The task is to find the biaxial strain in the (001) plane at which the volume per atom of KAuO2 (Cmcm) reaches 19.643 Å³, within 0.040 Å³. Each run is a PBEsol calculation in Quantum ESPRESSO 7.5. Only the settings 0, +0.75, +1.5 and +2.25 % are supported for runs.

The first run, at +0.75 %, gives 19.376 Å³. It is known that stretching a crystal usually gives it more volume. As the value so far is too low, +1.5 % is the appropriate next setting. It yields 19.627 Å³. That lies within the tolerance, which ends the search.